To find the biaxial strain in the (001) plane that gives InAs (zinc blende) a density of 5.62 g/cm³ (within 0.01 g/cm³), I ran a series of PBEsol calculations in VASP. The set of settings is fixed at -3, -2, -1 and 0 %, and runs outside that set are not possible.

I started at 0 %, which gives 5.58 g/cm³.

So far the result is too low, and because stretching a crystal usually lowers its density, the search moves to -1 %. That run gives 5.62 g/cm³. This result is close enough to 5.62 g/cm³, and the search ends after two runs.